The aim was to find which of 12 films with (11-20) faces that contain sulfur had an electron affinity of 2.678 eV, within 0.060 eV. The electron affinity was calculated for one candidate at a time with HSE06@PBE in GPAW. The calculations used structures relaxed beforehand with PBEsol.

Earlier calculations had already given the band gap for every candidate. These values are shown in the table.

| candidate | crystal structure | film | band gap (eV) |
|---|---|---|---|
| CaMgS2(11-20) | R-3m | 3.8 Å | 3.57 |
| La2SO2(11-20) | P-3m1 | 8.0 Å | 3.77 |
| CdZnS2(11-20) | R3m | 5.9 Å | 3.07 |
| Zn3Te2S(11-20) | P3m1 | 8.3 Å | 2.71 |
| Li2In2S3O(11-20) | – | 8 Å, O at the surface | 3.42 |
| ZnCdSeS(11-20) | R3m | 8.0 Å | 2.70 |
| Zn4TeSe2S(11-20) | P3m1 | 8.0 Å | 2.85 |
| Zn3HgS4(11-20) | P3m1 | 7.7 Å | 2.92 |
| NaBiS2(11-20) | R-3m | 4.0 Å | 3.06 |
| Zn2CdHgS4(11-20) | P3m1 | 7.9 Å | 2.78 |
| Zn5Si5C5S3O2(11-20) | – | 8 Å, O at the surface | 1.40 |
| GeSnSeS(11-20) | R3m | 8.0 Å | 1.24 |

Earlier results for films with (11-20) faces that contain sulfur showed that those with a larger band gap mostly had a smaller electron affinity. This trend guided the choice of candidates. The first calculation, for Zn3HgS4(11-20), returned 3.739 eV. Above target, so the search moved to a larger band gap: La2SO2(11-20) (3.77 eV) gave 1.125 eV. From the last two points, a straight line gave about 3.27 eV for the band gap at the target. Li2In2S3O(11-20), with 3.42 eV, was nearest among those left and gave 3.081 eV. A straight line through the two latest results set the target near a band gap of 3.49 eV, so CaMgS2(11-20), at 3.57 eV, was calculated next. It gave 2.168 eV. After four runs, no crystal was found. The results and the search rule placed the band gap of the wanted crystal between 3.42 eV and 3.57 eV, and none of the remaining candidates lay in that interval. The nearest value came from Li2In2S3O(11-20), with 3.081 eV.